To find which of 12 crystals that contain silver reaches a formation energy of -0.82 eV/atom within 0.06 eV/atom, the candidates are calculated one by one with r2SCAN in VASP 6.6.1.

Already known for all candidates, the mean atomic mass is collected in the table below.

\begin{tabular}{lr}
\hline
candidate & mean atomic mass (u) \\
\hline
BaAgF3 (cubic perovskite) & 60 \\
Li2TlAg (Heusler) & 82 \\
Ag3Au2 (R-3m) & 144 \\
Ni4AgSn2Sb (I4/mmm) & 88 \\
Ba3AgN (P6\_3/mmc) & 107 \\
Ag6AsPO6 (R3) & 61 \\
ScAgS2 (I-42d) & 54 \\
AgSbTe2 (P4\_2/mmc) & 121 \\
Cs2K3AgTeO2 (P-4m2) & 72 \\
LuAgSeS (I4\_1md) & 98 \\
CsAgCl2 (P-3m1) & 78 \\
NiCu2Ag3Sn2 (Pmm2) & 93 \\
\hline
\end{tabular}

Among crystals that contain silver, a higher mean atomic mass has mostly gone with a higher formation energy in earlier results, and the choice of candidates follows this.

The first candidate is AgSbTe2, with a formation energy of 0.05 eV/atom.

With the value too high, NiCu2Ag3Sn2 follows, having a lower mean atomic mass of 93 u. It gives 0.09 eV/atom.

Contrary to expectation, the value for NiCu2Ag3Sn2 moves away from the target. Clearly mean atomic mass is not the only factor, and the search continues. To bring the value down, the next candidate is Ag6AsPO6, whose mean atomic mass is lower at 61 u. The result is -0.82 eV/atom.

This crystal is therefore the one that was sought.